Which of 13 crystals that contain gadolinium has a mean nearest-neighbour distance of 2.30 Å, within 0.02 Å? To answer this, we run SevenNet-l3i5 calculations in SevenNet, one candidate at a time.

We already know the mean atomic mass of all candidates, as the following table shows.

```
candidate    structure  mean atomic mass (u)
GdLuO3            Pnma                    76
GdFeCoGe2        I-4m2                    83
Gd2O3             R-3c                    72
Gd4Lu3ScO12        P-1                    70
GdAlO3            C2/m                    46
GdGaO3             R3c                    55
GdInO3           P-3m1                    64
Gd2TiAlO6        Fm-3m                    49
NaGdO2        I4_1/amd                    53
GdNi5           P6/mmm                    75
LaGdCuO4          Cmmm                    61
GdOF              R-3m                    64
GdAgPb        P6_3/mmc                   157
```

The choice follows a trend from earlier results. In crystals that contain gadolinium, the mean nearest-neighbour distance is mostly larger when the mean atomic mass is higher. The first candidate is GdInO3, and its mean nearest-neighbour distance is 2.26 Å. Because the result is too low, we move to a higher mean atomic mass and choose Gd4Lu3ScO12 (70 u). Its result is 2.19 Å. The result for Gd4Lu3ScO12 moves away from the target, against the rule of thumb, so the mean atomic mass is not all that counts. We continue the search. Since the last value is too low, the next candidate is GdFeCoGe2, with a higher mean atomic mass of 83 u. We obtain 2.50 Å. A linear estimate from the last two results points to a mean atomic mass of about 75 u. GdNi5 comes closest among those left, with 75 u, and gives 2.49 Å. To bring the result down, we look for a crystal with a lower mean atomic mass. Gd2O3, at 72 u, gives 2.29 Å. That is close enough to 2.30 Å, and the search ends with this crystal.